MnGe (P2_13): volume per atom against biaxial strain in the (001) plane

Which biaxial strain in the (001) plane brings the volume per atom of MnGe (P2_13) to 13.13 Å³? We accept results within 0.03 Å³. Each run is done with MACE 0.3.16 at the MACE-MPA-0 level. The list of possible settings is fixed: -1.5, -0.75, 0, +0.75 and +1.5 %. Runs at other settings are not possible.

We start at +0.75 %. The result is 13.59 Å³. The search stands at a value that is too high. It is known that stretching a crystal usually gives it more volume. Following that, the next setting is -0.75 %. It gives 13.30 Å³.

A linear estimate from the last two points puts the target near -1.63 %. We run -1.5 %, the closest setting. It gives 13.15 Å³. This matches 13.13 Å³ within the tolerance. No further runs are needed.